For a set of 10 crystals that contain magnesium, the task is to find one with a band gap of 3.17 eV, within 0.04 eV. Candidates are calculated one by one with LAK in VASP. Before these calculations, the structures were relaxed with a different method, r2SCAN.

For every candidate, the mean atomic mass is known beforehand, as shown below.

| candidate | structure | mean atomic mass (u) |
|---|---|---|
| MgZnCd2S4 | R3m | 55.34 |
| Mg3Zn3SeS5 | P3m1 | 42.36 |
| Mg2ZnO3 | P6_3mc | 27.00 |
| Mg3Se2S | P-3m1 | 43.82 |
| MgZn2O3 | Imm2 | 33.84 |
| MgSn2O3 | P3m1 | 51.62 |
| MgCd2Te3 | I-4m2 | 105.32 |
| MgCr2S4 | spinel | 36.65 |
| Mg3NiO4 | Pm-3m | 24.45 |
| Mg2CdWO6 | Imm2 | 44.09 |

For crystals that contain magnesium, earlier results show that a higher mean atomic mass mostly goes with a smaller band gap, and the choice of candidates followed this trend.

The first calculation, for MgZn2O3, gives 2.21 eV. The result is below the target, so we choose a crystal with a lower mean atomic mass, namely Mg3NiO4 (24.45 u). It gives 3.18 eV. This crystal meets the target within the tolerance, which ended the search after two runs.